The target is a density of 5.258 g/cm³ for Zn4TeSe2S (Pmm2), to within 0.004 g/cm³. Runs with PBEsol in GPAW 26.7.0 at different values of the strain along [100] under uniaxial stress are used to locate it. We were able to run the calculations at -2, -1, 0, +1 and +2 %, and at no other settings.

At 0 %, the starting point, the result is 5.278 g/cm³.

With the value too high, the choice of the next setting follows from the fact that stretching a crystal usually lowers its density. Accordingly, +2 % is tried next, and it yields 5.237 g/cm³.

Based on a linear estimate through the last two runs, the target should lie at about +1.0 %. At +1 %, the nearest available setting, the result is 5.257 g/cm³.

This lies within the tolerance, which completes the search.

For reference, every run from the preceding steps is collected here in chronological order.

```
strain (%)  density (g/cm³)
0                     5.278
2                     5.237
1                     5.257
```